The target was a mean nearest-neighbour distance of 2.961 Å, within 0.005 Å, for HgPb2Se3 (P-3m1), to be reached by choosing the pressure. The calculations were done with PBE in GPAW. No runs were possible at settings other than 0, 1.5, 3 and 6 GPa.

At 0 GPa, the first result was 3.013 Å. At this point the result was too high. It is known that pressure usually brings the atoms closer together, so the search moved to 1.5 GPa. This gave 2.985 Å. From the last two runs, a linear estimate placed the target near 2.8 GPa. The closest setting that could be used was 3 GPa, where the value was 2.960 Å. This met the target within the tolerance. In all, three runs were made.